### Biaxial strain in the (0001) plane as a handle on the volume per atom of HfSe2 (CdI2 type)

Here's the question: at which biaxial strain in the (0001) plane does the volume per atom of HfSe2 (CdI2 type) reach 24.44 Å³, to within 0.03 Å³? We answer it with PET-OMat-S+D3(BJ) calculations in UPET. Here the choice is fixed in advance: a run is possible at -0.5, 0, +0.5 and +1 % and at no other setting.

Our first run is at 0 %, and it returns 24.27 Å³. We are too low at this point. The physics helps here: stretching a crystal usually gives it more volume. So we move to +0.5 %, and that gives 24.46 Å³. Close enough to 24.44 Å³, and the search ends after two runs.